## Picking out one of the crystals that contain aluminium by its band gap

So here's the problem: of 10 crystals that contain aluminium, which one has a band gap of 3.59 eV, to within 0.10 eV? We'll compute the band gap one candidate at a time, with r2SCAN in VASP 6.6.1. We took the structures as relaxed with PBE and then ran the calculations on them.

We start with the mean atomic mass, which is known for all of them.

| candidate | structure | mean atomic mass (u) |
|---|---|---|
| AlGaIn2Se6 | P-6m2 | 80.0 |
| Al3Ni3CuPt | P4mm | 64.5 |
| Na8Al3InPb4 | P-6m2 | 75.5 |
| AlB7N8 | Cm | 13.4 |
| Al2Ga2BiAs3 | Pm | 78.4 |
| Al4InAs2P3 | Cm | 46.6 |
| YSc3AlN5 | R3m | 32.1 |
| AlBAs2 | R3m | 46.9 |
| KZr2AlO6 | Amm2 | 34.5 |
| LaYAl4Rh6 | P6/mmm | 79.4 |

We can lean on what is known for crystals that contain aluminium. There, those with a higher mean atomic mass have mostly shown a smaller band gap, and this guides the choice.

For the first run we take AlBAs2 and get 0.71 eV. The result is below the target, so we pick a crystal with a lower mean atomic mass, namely AlB7N8 at 13.4 u, and get 4.16 eV. The result is above the target, so we pick a crystal with a higher mean atomic mass, namely KZr2AlO6 at 34.5 u, and get 3.63 eV. This result falls within the tolerance, which makes this crystal the one being looked for.